Which of the crystals that contain aluminium has the band gap I need

The question is which of 12 crystals that contain aluminium has a band gap of 3.266 eV, within 0.100 eV. I calculated candidates one at a time using PW91 in Quantum ESPRESSO. All structures come from an earlier relaxation with PBEsol.

The table below lists the mean atomic mass of each candidate, which was already known.

```
candidate	structure	mean atomic mass (u)
AlIn3Sb4	P3m1	107.31
Al2GaAs3	Imm2	58.08
HfAl2PbO6	P4/mmm	53.56
ScAlN2	C2/m	24.99
ScZnAlO4	R3m	28.76
HfAl2	I4/mmm	77.48
Al2AsP	R3m	39.96
ScAlN2	P3m1	24.99
AlN	wurtzite	20.49
InAlSb2	P3m1	96.33
AlInP2	Pmc2_1	50.94
Al2InAs2P	Cm	58.27
```

The choice follows a trend seen earlier among crystals that contain aluminium, where a higher mean atomic mass mostly goes with a smaller band gap.

I began with Al2GaAs3 and got 1.384 eV. Below the target, so I went to a lower mean atomic mass. AlN (20.49 u) gives 4.186 eV. Drawing a straight line through the last two results points to a mean atomic mass near 32.83 u. I ran ScZnAlO4, with 28.76 u, and got 3.317 eV. This is the crystal I was looking for, so the search ends here.